Among 9 crystals of space group P6_3mc, one with a minimum direct gap of 1.1 eV (tolerance 0.1 eV) is sought. The minimum direct gap is calculated candidate by candidate using LDA in SIESTA 5.4.2. The crystal structures were relaxed beforehand with PBEsol.

Known values of mean atomic mass for the candidates are as follows.

\begin{tabular}{lr}
\hline
candidate & mean atomic mass (u) \\
\hline
SiGe & 50.4 \\
Zn3CdTe4 & 102.4 \\
Al2BN3 & 17.8 \\
ZnTe & 96.5 \\
Si2PbC3 & 49.9 \\
NaTlO & 81.1 \\
MgS & 28.2 \\
TiGeO4 & 30.7 \\
BaNiO3 & 48.8 \\
\hline
\end{tabular}

The choice is guided by earlier results for crystals of space group P6_3mc: in these, the minimum direct gap is mostly smaller where the mean atomic mass is higher. The first calculation, for NaTlO, gives a minimum direct gap of 1.5 eV. This is too high, so a crystal with a higher mean atomic mass is tried next: ZnTe, whose mean atomic mass is 96.5 u. It gives 1.3 eV. Since this lies above the target, the next candidate is Zn3CdTe4, with a higher mean atomic mass of 102.4 u. It gives 1.1 eV. This crystal is therefore the one that was looked for, and no further candidates need checking.